Our question concerns Ga4Se3S (single layer): what biaxial strain in its plane brings its effective electron mass to 0.222 mₑ, give or take 0.004 mₑ? To find out, we run PBEsol calculations in GPAW 26.7.0. Only -1, -0.5, 0, +0.5 and +1 % are available as settings for the runs, and any answer must be chosen from among them.

At 0 %, where we start, the calculation gives 0.201 mₑ. That is below the target, but one point is not enough to know in which direction to move. A second run at +1 % gives 0.178 mₑ. A linear estimate from the last two runs puts the target at roughly -0.91 %. The nearest setting available is -1 %, which gives 0.258 mₑ.

Because the target falls between the results for -1 % and 0 %, we move to -0.5 %, between these two settings, and get 0.223 mₑ. This lies within the tolerance of the target, so the search ends here. An interpolation between the runs places the exact value of 0.222 mₑ at about -0.477 %.